We ask at which pressure the density of CeRuPO (P4/nmm) reaches 8.350 g/cm³, within 0.050 g/cm³, and answer this with LDA calculations in VASP. It should be kept in mind that the calculations were restricted to 0, 5, 10, 15 and 20 GPa.

The search opens with a run at 0 GPa, which gives 7.856 g/cm³. The current value is too low, and the physics offers a clear guide here: pressure raises the density. Following this, the search turns to 5 GPa, where the value is 8.123 g/cm³. The last two runs, joined by a straight line, point to roughly 9.3 GPa. At 10 GPa, the closest setting available, the value is 8.360 g/cm³. With the result now inside the tolerance, the search ends. It required three runs in all.